## HfTiSi2 (Pmc2_1): solving for the strain along [010] under uniaxial stress that yields a given density

This search looks for the strain along [010] under uniaxial stress that brings the density of HfTiSi2 (Pmc2_1) to 7.59 g/cm³ within 0.01 g/cm³, using VASP with PBEsol. Calculations are possible at -3, -2, -1 and 0 %, and at no other settings.

To begin, we calculate at -1 %. The result is 7.51 g/cm³. We know that stretching a crystal usually lowers its density. With the current value too low, the workflow steps to -2 % and obtains 7.55 g/cm³. A linear estimate from the last two runs suggests -3.0 %. The nearest setting on offer is -3 %, and it gives 7.59 g/cm³. That is close enough to 7.59 g/cm³, and the search ends after three runs.